Band gap of BaSe (rock salt) and the pressure required for a given value

This entry determines, by calculations with AM05 in Quantum ESPRESSO, the pressure that brings the band gap of BaSe (rock salt) to 1.911 eV within 0.005 eV. The available runs are limited to the settings 0, 0.5, 1 and 2 GPa.

A first run at 2 GPa gives 1.844 eV.

The search began at the end of the range. That first value was too low. So the remaining settings all lie on one side. Next comes 0.5 GPa, which gives 1.914 eV. This falls within the tolerance of the target, so the search ends.